**Reaching a target Fermi velocity for Cd2AsI (P-6m2) by adjusting the pressure**

Our task concerns Cd2AsI (P-6m2). We look for the pressure at which its Fermi velocity is 5.25 ×10⁵ m/s, within 0.01 ×10⁵ m/s. The calculations use PBEsol and run in GPAW. Only the following settings can be chosen for a run: 0, 0.5, 1 and 2 GPa.

Our starting point is 2 GPa. There the calculation gives 5.45 ×10⁵ m/s. The first run sat at one end of the range of settings, and its result came out too high. That leaves settings on one side only. The next run, at 1 GPa, gives 5.32 ×10⁵ m/s. Draw a straight line through the last two runs. It reaches the target at about 0.46 GPa. The nearest available setting is 0.5 GPa, which gives 5.25 ×10⁵ m/s. We have hit the target within the tolerance. The search is over.